What pressure gives GaCo (CsCl type) the mean nearest-neighbour distance we are after

The aim was a mean nearest-neighbour distance of 2.4143 Å for GaCo (CsCl type), within 0.0030 Å, by adjusting the pressure. All runs were vdW-DF3-opt2 calculations in Quantum ESPRESSO 7.5. The calculations can only be run at 0, 5, 10, 15 and 20 GPa.

Starting at 10 GPa, I obtained 2.4316 Å. Because pressure usually brings the atoms closer together, a value that is too high tells you which side of the range to search. I therefore went to 15 GPa and got 2.4154 Å. That falls within the tolerance, so no further runs were needed.